The volume per atom of Mg2Sn2As3 (R3m) depends on the biaxial strain in the (10-10) plane. We look for the biaxial strain in the (10-10) plane that gives 23.4 Å³, within 0.1 Å³. For this we run PBE calculations in the unnamed code. The calculations can be done only at -3, -2, -1 and 0 %.

We start at 0 %. The result is 24.0 Å³.
Our value is too high. It is known that stretching a crystal usually gives it more volume. This points to -1 % as the next setting. With -1 %, the value is 23.7 Å³.
A straight line through the last two runs reaches the target at about -2.0 %. The nearest available setting is -2 %. It gives 23.4 Å³.
The result agrees with 23.4 Å³ within the tolerance. The search ends after three runs.

The table below lists all runs described above, in the order in which they were made.

| strain (%) | volume per atom (Å³) |
|---|---|
| 0 | 24.0 |
| -1 | 23.7 |
| -2 | 23.4 |